The question is which of 8 crystals of four elements has a formation energy of -3.03 eV/atom, to within 0.10 eV/atom. The formation energy is calculated for one candidate at a time with MACE-MPA-0+D3(BJ) in MACE 0.3.16.

For each candidate, the mean nearest-neighbour distance from previous calculations is listed below.

```
candidate	structure	mean nearest-neighbour distance (Å)
CsLiTa2O6	Amm2	2.028
AlIn5P2N4	Cm	2.147
MgZn2Be2O5	Cm	1.764
CuBiSeO	P4/nmm	2.415
AlGaCu2O4	R-3m	1.887
InAgTeS	C2	2.607
Ba2MgB2O6	R-3m	1.709
ZnAl2SnN4	Pm	1.931
```

As a guide: in earlier results for crystals of four elements, a larger mean nearest-neighbour distance usually came with a higher formation energy.

The calculation for InAgTeS, the first candidate, gives -0.31 eV/atom. Too high. Moving to a smaller mean nearest-neighbour distance, we try AlGaCu2O4 (1.887 Å), which gives -1.85 eV/atom. Above target, hence a candidate with a smaller mean nearest-neighbour distance: Ba2MgB2O6, with 1.709 Å, giving -2.98 eV/atom. This crystal meets the target of -3.03 eV/atom, so no further candidates need checking.